This search looks for the biaxial strain in the (10-10) plane that gives ZnAlAsS (R3m) a band gap of 0.899 eV, within 0.020 eV. All runs use PBEsol in VASP. Runs can only be done at the following settings: 0, +1, +2 and +3 %.

Starting at 0 %, we get 1.158 eV.

The first run already used the setting at one end of the range, and the result came out too high. That leaves only the settings on one side, so the next run uses +2 %, which gives 0.902 eV. With that, the result is inside the tolerance and no further runs are needed.